The aim is to find, among 16 crystals of two elements, one with a Young's modulus of 123.8 GPa to within 10.0 GPa. Candidates are calculated one after another using PBEsol in VASP.

Values of the mean nearest-neighbour distance, taken from earlier calculations, are shown for every candidate in the table.

| candidate | structure | mean nearest-neighbour distance (Å) |
|---|---|---|
| WP | I4_1md | 2.4473 |
| B6Bi | R-3m | 1.8179 |
| MgZn | Pmma | 2.8007 |
| BeO | zinc blende | 1.6469 |
| ZrCu | CsCl type | 2.7937 |
| TiN | zinc blende | 1.9716 |
| Cu2Mo | P6/mmm | 2.4433 |
| CoB | Pnma | 1.9525 |
| PtIr | P4/mmm | 2.7357 |
| Si3Ge | R-3m | 2.3704 |
| CuRh | CsCl type | 2.5386 |
| Ag2Te | Cmce | 2.8406 |
| TaNb | P2_1/m | 2.8170 |
| GaF3 | R-3c | 1.9007 |
| In3Pd2 | P-3m1 | 2.7406 |
| V2C | CdI2 type | 2.0059 |

Previous results show a trend within crystals of two elements: a larger mean nearest-neighbour distance mostly goes with a lower Young's modulus. The search uses this to choose.

Calculation begins with ZrCu, which gives 81.0 GPa.

Because the last result is too low, PtIr is chosen next for its smaller mean nearest-neighbour distance, 2.7357 Å. It yields 370.9 GPa.

A larger mean nearest-neighbour distance is needed after this high result, and In3Pd2, at 2.7406 Å, is calculated next, giving 120.3 GPa.

The result matches the target of 123.8 GPa within the tolerance, so this is the crystal that was looked for.